Which of the crystals of space group P6_3/mmc that contain cobalt has the formation energy we want

Goal: find, among 8 crystals of space group P6_3/mmc that contain cobalt, a crystal with a formation energy of -0.19 eV/atom, within 0.02 eV/atom. We run PBEsol in the unnamed code on one candidate at a time.

The table below gives the mean atomic mass for all candidates, known in advance.

```
candidate  mean atomic mass (u)
Co2Si                        49
Al3Co                        35
NbCo2                        70
MnCoGe                       62
TaCo2                       100
In3Co                       101
MgCo2                        47
TiCo2                        55
```

Earlier results for crystals of space group P6_3/mmc that contain cobalt show that those with a higher mean atomic mass mostly have a higher formation energy. We can use that to guide the choice.

Our first calculation is for Al3Co, and it gives -0.41 eV/atom.

Since the result is below the target, we pick TiCo2 with its higher mean atomic mass of 55 u. That gives -0.35 eV/atom.

This is too low. A crystal with a higher mean atomic mass is next. This is NbCo2, with a mean atomic mass of 70 u. It gives -0.20 eV/atom.

That's within the tolerance of the target, so we have found our crystal.